# The formation energy of Si3Ge3N8 (Pm) as a function of share of Si replaced by Sn

At which share of Si replaced by Sn does the formation energy of Si3Ge3N8 (Pm) come to −0.816 eV/atom, within 0.040 eV/atom? We answer this with PBEsol+D3 calculations in SIESTA 5.4.2. Runs are available at 0, 33.3, 66.7 and 100 % and at no other setting.

A first calculation at 33.3 % gives −0.522 eV/atom.
Since the value exceeds the target and one run gives no direction, we add a run at 66.7 %. It returns −0.280 eV/atom.
Since the result moves away from the target, we turn to the other side and run at 0 %, which gives −0.831 eV/atom.
The value is close enough to the target, so the search concludes after three runs.